For ZnS (wurtzite), the biaxial strain in the (0001) plane giving a phonon-limited hole mobility at 300 K in the strained plane of 61.1 cm²/(V s) within 0.7 cm²/(V s) is located with PBEsol calculations in Quantum ESPRESSO. For the mobility, the bands were fitted to HSE06 in VASP, and the electron–phonon couplings come from a GGA in Quantum ESPRESSO. Results can be obtained at -3, -2, -1 and 0 % and at no intermediate or additional settings.

At 0 %, a value of 46.0 cm²/(V s) is obtained. With the end of the range already tried and found too low, the remaining settings all lay on one side. Of these, −2 % was chosen next. It gave 56.7 cm²/(V s). Linear estimation from the last two runs gives about −2.8 %. The run is made at −3 %, the closest available, with the result 60.9 cm²/(V s). With this, 61.1 cm²/(V s) is matched within the tolerance after three runs, and the search is closed.